The goal is a Debye temperature of 1104.15 K for AlBN2 (R3m), within 5.00 K, by adjusting the biaxial strain in the (0001) plane. The runs below were done with PBEsol in Quantum ESPRESSO. Of all the settings one might want, only -1.6, -0.8, 0, +0.8 and +1.6 % can actually be computed.

A first run at 0 % comes out at 1069.51 K. The value is below the target. With only one point the direction is unknown, so I tried +0.8 % next, which gives 1044.37 K. Drawing a straight line through the last two points puts the target near -1.10 %. I used -0.8 %, the closest available setting, and got 1089.28 K. A straight line through the last two runs reaches the target at about -1.33 %. The nearest available setting is -1.6 %, which gives 1104.82 K. That falls within the tolerance around the target, which ends the search.